# Pressure and the shortest interatomic distance of PtTe2 (P-3m1)

The search described here concerns the pressure at which the shortest interatomic distance of PtTe2 (P-3m1) attains 2.680 Å, allowing a deviation of 0.002 Å. It relies on calculations with PBEsol, run in the unnamed plane-wave code. Only the settings -1, 0, 0.7 and 7.5 GPa are accessible to calculation.

A first calculation is carried out at 0 GPa and returns 2.675 Å. The result so far is too low. The relation that pressure usually brings the atoms closer together determines the side on which the search continues, and the calculation at −1 GPa yields 2.680 Å. The target is thereby reached within the tolerance, and the search closes after two runs.